**Biaxial strain in the (10-10) plane and the in-plane stress of CdAuSn2 (P-3m1)**

Calculations with PBEsol in VASP 6.6.1 were used to find at which biaxial strain in the (10-10) plane the in-plane stress of CdAuSn2 (P-3m1) came to 2.17 GPa, within 0.20 GPa. Only -3, -1.5, +1.5 and +3 % were available as settings for the runs.

The starting point was -1.5 %, where the value came out as -1.10 GPa. The last value was too low. The next setting, +3 %, was taken from the side indicated by the fact that more stretching needs more tensile stress, and the run gave 2.29 GPa. This met the target within the tolerance. In all, two runs were made. Interpolated between the runs, the setting for exactly 2.17 GPa was about +2.84 %.